Search among selenium vacancies in crystals that contain selenium for a specified defect formation energy

Question: which of 13 selenium vacancies in crystals that contain selenium has a defect formation energy of 2.6 eV, within 0.1 eV? The defect formation energy is calculated for one candidate at a time with r2SCAN+D3(BJ) in VASP. For each candidate, the maximum shift of a host atom is already known from earlier calculations:

| candidate | crystal structure | defect | max. shift of a host atom (Å) |
|---|---|---|---|
| W3MoSe5S3 | P3m1 | Se vacancy (site 5 of 5), cell of 35 atoms | 0.1 |
| Hf3SeS5 | P3m1 | Se vacancy, cell of 35 atoms | 0.0 |
| In4Se3S | P3m1 | Se vacancy (site 3 of 3), cell of 31 atoms | 0.3 |
| InSe | R3m | Se vacancy (site 1 of 2), cell of 27 atoms | 0.4 |
| ZrHfTeSe3 | P3m1 | Se vacancy (site 3 of 3), cell of 23 atoms | 0.1 |
| Hf4TeSe7 | P3m1 | Se vacancy (site 7 of 7), cell of 35 atoms | 0.4 |
| TiSnSe2S2 | P3m1 | Se vacancy (next to 3 Ti), cell of 23 atoms | 0.3 |
| HfSnSe3S | P3m1 | Se vacancy (site 2 of 3), cell of 23 atoms | 0.6 |
| HfSeS | Cm | Se vacancy (site 3 of 3), cell of 26 atoms | 0.3 |
| GeSnSe4 | P-3m1 | Se vacancy (next to 3 Sn), cell of 23 atoms | 0.5 |
| ZrTeSe | P3m1 | Se vacancy, cell of 26 atoms | 0.4 |
| TaW3Se8 | Pmm2 | Se vacancy (site 3 of 4), cell of 23 atoms | 0.2 |
| W2Mo2Se7S | Pm | Se vacancy (site 4 of 7), cell of 23 atoms | 0.1 |

For selenium vacancies in crystals that contain selenium, earlier results link a larger maximum shift of a host atom to a lower defect formation energy in most cases. The choice of candidates follows that trend. A first calculation for the Se vacancy in HfSeS returns 4.0 eV. That is too high, so a crystal with a larger maximum shift of a host atom is next: the Se vacancy in HfSnSe3S, with a maximum shift of a host atom of 0.6 Å. It gives 1.7 eV. A straight line through the last two results puts the target at a maximum shift of a host atom of about 0.5 Å. Of the remaining candidates, the Se vacancy in GeSnSe4 comes nearest (0.5 Å), and it gives 1.6 eV. The result for the Se vacancy in GeSnSe4 moved away from the target, against the rule of thumb, so maximum shift of a host atom is not all that counts. The search continues. With the result too low, the search moves to the Se vacancy in InSe, whose maximum shift of a host atom is 0.4 Å, a smaller value. It yields 2.6 eV. The crystal meets the requirement, so no further candidates are checked. Total: four runs.